For Co2NiPtGe8 (C2/m), the goal is a density of 8.397 g/cm³, with a tolerance of 0.009 g/cm³. The setting to vary is the biaxial strain in the (001) plane, and each run is an r2SCAN calculation in VASP 6.6.1. The available runs cover -0.8, 0, +0.8 and +1.6 % and nothing in between.

A first run at 0 % returns 8.464 g/cm³. It is known that stretching a crystal usually lowers its density. With the current value too high, the search moves to +1.6 % and obtains 8.342 g/cm³. Treating the change between the last two runs as linear, we expect the target near +0.88 %. The run at +0.8 %, the nearest available, gives 8.403 g/cm³. This result falls inside the tolerance, and the search stops here.

The following table collects each run described so far, from first to last.

```
strain (%)  density (g/cm³)
0                     8.464
1.6                   8.342
0.8                   8.403
```